Pressure and the lattice parameter b of Ag2AuBi2 (Cmce)

Calculations with r2SCAN in VASP were used to find at which pressure the lattice parameter b of Ag2AuBi2 (Cmce) came to 8.70 Å, within 0.01 Å. Only 0, 0.5, 1 and 2 GPa were available as settings for the runs.

The first calculation was done at 0 GPa and gave 8.75 Å. At this point the result was too high. It is known that pressure usually shortens the lattice parameters, so the search moved to 1 GPa. This gave 8.70 Å. This met the target: at 1 GPa the value was 8.70 Å, after two runs in all.